Here the pressure is varied until the band gap of SiGeO4 (P6_3mc) comes to 4.69 eV, allowing 0.05 eV either way. Each run is a PBE calculation in VASP. Before these calculations, the structures had been relaxed with a different method, PBEsol. Of all the settings one might want, only 0, 5, 10 and 20 GPa can actually be computed.

A first run at 0 GPa comes out at 4.00 eV. At an end of the range, the first value was too low. There is nothing further out to try, so the search steps inward to 5 GPa, where the value is 4.40 eV. The linear estimate from the last two runs is about 8.6 GPa. The nearest setting I can use is 10 GPa, and it gives 4.70 eV. That counts as a match for the target, and the search is finished after three runs.

For reference, the table below lists every run from above in the order they were run.

| pressure (GPa) | band gap (eV) |
|---|---|
| 0 | 4.00 |
| 5 | 4.40 |
| 10 | 4.70 |